The aim was to find the biaxial strain in the (001) plane at which the strain normal to the plane of In2WO6 (P4_2/mnm) reached −1.295 %, within 0.100 %. This was answered with PBE calculations in the unnamed code. Only the settings -2, -1, +1 and +2 % were available for the runs.

At −2 %, the first run gave 1.465 %. Because a crystal that is stretched in a plane usually gets thinner across it and the value so far was too high, the setting +1 % was tried next. It gave −0.650 %. From the last two runs, a linear estimate pointed to about +1.9 %. At +2 %, the nearest setting available, the result was −1.247 %. That met the target of −1.295 % within the tolerance, so the search stopped.

A record of all runs, in the order in which they were performed, is given below.

```
strain (%)  normal strain (%)
−2                      1.465
1                      −0.650
2                      −1.247
```